Here the search runs over 12 crystals of space group P3m1, seeking a Debye temperature of 270 K within 10 K. We compute one candidate at a time, with PET-OMat-S in UPET 0.3.1.

The volume per atom of each candidate is known from earlier calculations and is listed below.

```json
[
  {"candidate": "Zn5HgS6", "volume per atom (Å³)": 21.23},
  {"candidate": "In2Ni2Pd", "volume per atom (Å³)": 16.93},
  {"candidate": "Ta2CrMoP4", "volume per atom (Å³)": 14.70},
  {"candidate": "CdCu2O3", "volume per atom (Å³)": 13.22},
  {"candidate": "ZrTiRuN3", "volume per atom (Å³)": 10.50},
  {"candidate": "SiSn2", "volume per atom (Å³)": 30.82},
  {"candidate": "VGaSiC", "volume per atom (Å³)": 15.07},
  {"candidate": "HfNbMo2C2", "volume per atom (Å³)": 13.79},
  {"candidate": "HfNbAlN3", "volume per atom (Å³)": 10.52},
  {"candidate": "NiCuAg", "volume per atom (Å³)": 13.47},
  {"candidate": "Mg2Hg2SeS3", "volume per atom (Å³)": 25.90},
  {"candidate": "CoCu4O5", "volume per atom (Å³)": 11.68}
]
```

For crystals of space group P3m1, previous results suggest that the Debye temperature is mostly lower where the volume per atom is larger. The choice is guided by this. Our first choice is CdCu2O3. Its Debye temperature is 226 K. Since this falls short, we choose a candidate with a smaller volume per atom, namely CoCu4O5 (11.68 Å³). Its result is 276 K. This is the crystal we were looking for, and the search ends here.